## Target volume per atom of WMo3S8 (Imm2) reached through the strain along [100] under uniaxial stress

Calculations with LDA in SIESTA 5.4.2 are used to find the strain along [100] under uniaxial stress at which WMo3S8 (Imm2) has a volume per atom of 17.040 Å³, to within 0.008 Å³. Calculations are available for 0, +0.5, +1 and +1.5 % only.

A first run at 0 % gives 16.892 Å³. The result is too low, and stretching a crystal usually gives it more volume. The next setting is therefore +1 %, for which 16.995 Å³ is obtained. A linear estimate from the last two runs places the target at about +1.44 %, so the nearest available setting, +1.5 %, is used. It gives 17.045 Å³. This is within the tolerance, and the search is ended.